## Target mean nearest-neighbour distance of LaZn2 (Imma) and the corresponding biaxial strain in the (001) plane

At what biaxial strain in the (001) plane does LaZn2 (Imma) have a mean nearest-neighbour distance of 2.7906 Å, within 0.0020 Å? This is determined by calculation, using r2SCAN in VASP. Runs are limited to -0.8, 0, +0.8 and +1.6 %, and no intermediate settings are available.

Starting at 0 %, the value obtained is 2.7946 Å.

This is too high, and a single run does not show which way to go, so a second run was made at +0.8 %. It gives 2.7845 Å.

Neither 0 % nor +0.8 % gives a result within tolerance, although the target of 2.7906 Å lies between them and no setting sits between the two. The closer of the pair is 0 %, with 2.7946 Å. Interpolating linearly gives an estimate of about +0.32 %.